Target: density of 5.63 g/cm³, within 0.30 g/cm³, among 12 crystals of three elements. Method PBEsol, program VASP, one candidate per run. Candidates and their mean atomic masses, known in advance:

```
candidate  structure  mean atomic mass (u)
Si2Ge3Sn          Cm                    65
Pt2SeS        P4/mmm                   125
SrCd2S3         Cmmm                    68
Cd3Te2S         P3m1                   104
Si5GeN8         R-3m                    23
Cd2As3P           C2                    80
Sc2Ge2O7        C2/m                    32
LaNbO4          C2/c                    49
LiBeSb        P6_3mc                    46
CaZnO2          Cmmm                    34
TiAlIr4        F-43m                   141
HfMoO5          I4mm                    51
```

The selection was guided by earlier results for crystals of three elements, according to which those with a higher mean atomic mass mostly have a higher density.

TiAlIr4 is calculated first: 14.95 g/cm³.

Above target, hence a candidate with a lower mean atomic mass: LiBeSb (mean atomic mass 46 u) gives 4.60 g/cm³.

By the linear estimate, the mean atomic mass should be about 55 u. Nearest among the remaining crystals: HfMoO5, 51 u, giving 4.43 g/cm³.

The result for HfMoO5 moved away from the target, against the rule of thumb. The mean atomic mass is therefore not all that counts. The search is continued. Since the result is too low, Si2Ge3Sn follows, its mean atomic mass being higher at 65 u. It gives 4.59 g/cm³.

The value falls short of the target. A higher mean atomic mass is chosen, that of Cd2As3P (80 u), giving 5.57 g/cm³.

With this result the search ends, since this crystal is the one being looked for.